The question is which of 9 crystals of three elements has an effective electron mass of 0.373 mₑ, within 0.050 mₑ. The effective electron mass is calculated for one candidate at a time with PBE in SIESTA 5.4.2.

Earlier calculations provide the minimum direct gap for all candidates. These values are collected below.

```
candidate,structure,minimum direct gap (eV)
ZnSiO3,R3c,3.541
CsBrF,I4/mmm,2.473
NaInO2,P6_3/mmc,0.900
ScAlO3,R-3c,3.930
Li7InO4,C2/m,1.260
ZrHfO4,Pmmn,4.120
NbTlO4,Cmmm,0.948
TaO2F,P4_2/mmc,2.455
K4CdP2,R-3m,0.997
```

Within crystals of three elements, those with a larger minimum direct gap have in earlier results mostly shown a larger effective electron mass. The next candidate is chosen with this in mind.

Starting with Li7InO4, one obtains 0.630 mₑ. Being above the target, the result points to a crystal with a smaller minimum direct gap. For NaInO2, with 0.900 eV, the calculation gives 0.218 mₑ. Joining the two most recent results by a straight line indicates a minimum direct gap of about 1.035 eV. Among those left, K4CdP2 (0.997 eV) lies nearest and gives 0.267 mₑ. No match was found. The minimum direct gap of the wanted crystal should fall between 0.997 eV and 1.260 eV, judging by the results so far and the guiding rule, and no candidate left untried lies in that interval. Among the crystals computed in three runs, K4CdP2 came closest, with 0.267 mₑ.